The aim of this experiment is to find the strain along [110] under uniaxial stress at which BaTe (rock salt) has a uniaxial stress of 0.533 GPa, with a tolerance of 0.050 GPa. The runs use PBE+D3(BJ) in VASP. Calculations are available only at the following settings: -1.5, -0.75, +0.75 and +1.5 %.

Run 1 is made at +0.75 %. It gives 0.254 GPa. Because more stretching needs more tensile stress, a result that is too low tells us which side to search next. The protocol takes +1.5 % and obtains 0.507 GPa. With this the target of 0.533 GPa is met within the tolerance, and the search is complete.